The question is which of 12 crystals that contain gallium has a Young's modulus of 86.26 GPa, within 2.00 GPa. It is answered by calculating the Young's modulus of the candidates one by one, with PET-OMat-S+D3(BJ) in UPET 0.3.1.

From earlier calculations, the volume per atom is already available for every candidate. These values are shown below.

```
candidate           volume per atom (Å³)
Ga5InP6 (Cm)                        21.0
Al2Ga5InAs8 (Cm)                    23.6
AlGa4In2P7 (Imm2)                   21.6
Ga5InBi3As3 (P3m1)                  28.5
AlGa4As5 (Cm)                       22.9
AlGa2In2P5 (C222)                   22.2
GaIn2As2P (I-4m2)                   25.7
AlGa3Te2Se2 (Cm)                    27.1
Ga5As4P (Cm)                        22.4
Ga4InAs5 (I-4)                      24.0
AlGaInB3P3N3 (P3)                   12.2
Al6GaSbAs6 (R3m)                    23.6
```

For crystals that contain gallium, the volume per atom and the Young's modulus have mostly moved in opposite directions in earlier results: a larger volume per atom went with a lower Young's modulus. The next candidate is chosen on this basis.

The search is started with GaIn2As2P. Its Young's modulus comes out as 74.11 GPa.

A smaller volume per atom should bring the value up, so Ga4InAs5 is chosen, with 24.0 Å³. Its result is 85.48 GPa.

This result lies within the tolerance, and the search among the crystals is stopped here after two runs.